We search 12 crystals that contain hafnium for one with a band gap of 3.3 eV, give or take 0.1 eV, running WC in SIESTA 5.4.2 for one candidate at a time. For each candidate, the formation energy is already known from earlier calculations. The table collects these values.

| candidate | structure | formation energy (eV/atom) |
|---|---|---|
| Zr2HfNb2N5 | R3m | −1.8635 |
| HfTiPb2O6 | P4/mmm | −2.5443 |
| ZrHfTi2Si4 | Pmmm | −0.5621 |
| HfTi3O8 | C222 | −3.3216 |
| HfTiO4 | Cmmm | −3.3870 |
| HfCu2 | I4/mmm | −0.1269 |
| Sr2ZrHfO6 | P4/mmm | −3.4973 |
| HfO2 | P2_1/c | −3.6992 |
| HfZn2SiO6 | R3 | −2.4727 |
| Hf2TaC | Imm2 | −0.1488 |
| HfCdN2 | I4_1/amd | −1.0571 |
| NaHf2BiO6 | P4/mmm | −2.7259 |

Among crystals that contain hafnium, a higher formation energy mostly goes with a smaller band gap, according to earlier results. The search uses this to pick candidates.

1. We begin the search at HfTiPb2O6, which yields 1.7 eV.
2. We need a higher value and turn to HfO2, with a lower formation energy of −3.6992 eV/atom. It returns 3.9 eV.
3. A straight line through the last two results puts the target at a formation energy of about −3.3842 eV/atom. Of the candidates left, HfTiO4 comes nearest (−3.3870 eV/atom) and gives 2.1 eV.
4. We fit a straight line to the last two results and find a formation energy of about −3.5951 eV/atom. Among the rest, Sr2ZrHfO6 (−3.4973 eV/atom) is nearest. It gives 3.3 eV.

This crystal is the one the search looks for, so it stops here.